Out of 15 crystals that contain caesium, which one has a formation energy of -1.750 eV/atom, to within 0.070 eV/atom? I calculated the candidates one by one with PBE in VASP 6.6.1. The mean atomic mass is already known for every candidate, as listed below.

\begin{tabular}{lrr}
\hline
candidate & structure & mean atomic mass (u) \\
\hline
CsLuTeSe & Pmm2 & 129 \\
Cs2HfF6 & P-3m1 & 62 \\
Cs6CdNiO2 & P-6m2 & 100 \\
CsTmNiTe3 & Cmcm & 124 \\
Cs2TiWBr6 & P-3m1 & 98 \\
CsHgIBr2 & P4/mmm & 124 \\
CsKAu2 & P4/mmm & 141 \\
CsFeTe2 & C2/c & 111 \\
Cs2Li2Br3Cl & P4mm & 69 \\
Cs3K2Cl5 & P4/mmm & 65 \\
CsNaI2 & P-3m1 & 102 \\
Cs3NiPb4 & Cmcm & 161 \\
Cs2Zn3SeN2 & P6/mmm & 71 \\
Cs2SnPbI6 & Pmn2\_1 & 135 \\
Cs2CdCl4 & I4/mmm & 74 \\
\hline
\end{tabular}

For crystals that contain caesium, earlier results show that those with a higher mean atomic mass mostly have a higher formation energy. That helps decide which candidate to try next.

The first candidate is Cs6CdNiO2, with a formation energy of -0.368 eV/atom. Since the result is too high, I moved to a crystal with a lower mean atomic mass, namely Cs2HfF6 (62 u), which gives -3.486 eV/atom. Fitting a straight line to the last two results suggests a mean atomic mass of about 83 u. Among the remaining candidates, Cs2CdCl4 (74 u) is nearest, and it gives -1.668 eV/atom. Drawing a straight line through the last two points, the target corresponds to a mean atomic mass near 73 u. The nearest remaining crystal is Cs2Zn3SeN2 (71 u), which gives -0.162 eV/atom. With Cs2Zn3SeN2 the value went the wrong way, contrary to the expected trend. The mean atomic mass clearly does not determine everything. Since the result is too high, I moved to a crystal with a lower mean atomic mass, namely Cs3K2Cl5 (65 u), which gives -1.916 eV/atom. A linear estimate based on the last two results points to a mean atomic mass of around 66 u. I took Cs2Li2Br3Cl, whose mean atomic mass of 69 u is closest, and got -1.792 eV/atom. That is within tolerance, so this crystal is the answer to the search.